Using PBEsol in VASP 6.6.1, we vary the biaxial strain in the (001) plane for KNiPS4 (P4_2/mnm) until its effective electron mass comes to 1.294 mₑ, within 0.010 mₑ. We can run the calculations at 0, +1, +2 and +3 %, and at no other settings.

At 0 %, the first result is 1.044 mₑ. An extreme setting was used first, and the result was too low. The remaining candidates all lie on one side of it. Next is +2 %, with a result of 1.198 mₑ. A straight line through the two latest results hits the target at about +3.2 %. The closest setting is +3 %, with a result of 1.288 mₑ. The run at +3 % gives 1.288 mₑ, which meets the target of 1.294 mₑ. This took three runs.

For reference, here are all the runs in the order they were carried out.

| strain (%) | electron mass (mₑ) |
|---|---|
| 0 | 1.044 |
| 2 | 1.198 |
| 3 | 1.288 |